The target is a minimum direct gap of 7.45 eV, within 0.30 eV, among 8 crystals of space group Fm-3m that contain fluorine. The minimum direct gap is obtained for one candidate at a time from PBE calculations in Quantum ESPRESSO. All values refer to crystal structures that had been relaxed with PBEsol in an earlier step.

The table below lists the candidates together with their mean atomic masses, which are already known.

| candidate | mean atomic mass (u) |
|---|---|
| K2NaAlF6 | 24.2 |
| Ag2SiF6 | 39.8 |
| Cs2AlAgF6 | 51.5 |
| Cs2CoAuF6 | 63.6 |
| GaInTl2F6 | 70.7 |
| K2SiF6 | 24.5 |
| InTl2BiF6 | 84.7 |
| Rb2GaAuF6 | 55.2 |

Among crystals of space group Fm-3m that contain fluorine, a higher mean atomic mass has mostly gone with a smaller minimum direct gap in earlier results, and the search makes use of this.

For Cs2AlAgF6, the first candidate, the calculated minimum direct gap is 3.52 eV. With the value too low, K2NaAlF6 is chosen next for its lower mean atomic mass of 24.2 u. Its result is 7.18 eV. The result matches the target of 7.45 eV, so this is the crystal that was looked for.